Searching crystals of space group Pbcn for a given mean nearest-neighbour distance

One at a time, 11 crystals of space group Pbcn are calculated with MACE-MPA-0 in MACE until one has a mean nearest-neighbour distance of 2.67 Å, within 0.03 Å.

The candidates, with their known mean atomic mass:

```
candidate	mean atomic mass (u)
Y2S3	55
ZnTe2O5	50
La2O3	65
TiO2	27
Nb2C	66
SiO2	20
TiS2	37
Y2O3	45
TiSe2	69
WO3	58
PbSe2	122
```

Earlier results for crystals of space group Pbcn show that those with a higher mean atomic mass mostly have a larger mean nearest-neighbour distance. This guides the choice here, though the rule is drawn from crystals of space group Pbcn only.

1. First candidate: TiSe2. It gives 2.47 Å.
2. Since the value is too low, PbSe2 is chosen for its higher mean atomic mass of 122 u. Its result is 2.67 Å.

That result meets the target of 2.67 Å, and the search stops after two runs.